# Dependence of the density of Si2GeC (Cm) on biaxial strain in the (010) plane

Target: density of Si2GeC (Cm) equal to 4.03 g/cm³ (tolerance 0.01 g/cm³). Varied: biaxial strain in the (010) plane. Method: PBEsol, VASP 6.6.1. The permitted settings are -2.4, -1.2, 0, +1.2 and +2.4 %. No other values can be requested.

The search starts at 0 %, which gives 3.92 g/cm³.

Value so far: too low. Physically, stretching a crystal usually lowers its density. The search therefore moves to -2.4 %, with the result 4.02 g/cm³.

This value meets the target within the tolerance, and the search is finished after two runs.